**Target band gap of CuBr (zinc blende) via control of share of Br replaced by Cl**

The question is at which share of Br replaced by Cl the band gap of CuBr (zinc blende) equals 0.472 eV, to within 0.006 eV. It is answered by PBEsol calculations carried out in VASP. Runs are available only at the following settings: 0, 25, 50, 75 and 100 %.

First run: setting 75 %, result 0.534 eV. The value is too high, and the direction of change is not yet known. A second run at 100 % gives 0.550 eV.

The value moved away from the target, so the setting is changed to the other side, 25 %. Result: 0.471 eV. The tolerance is met. No further runs are made.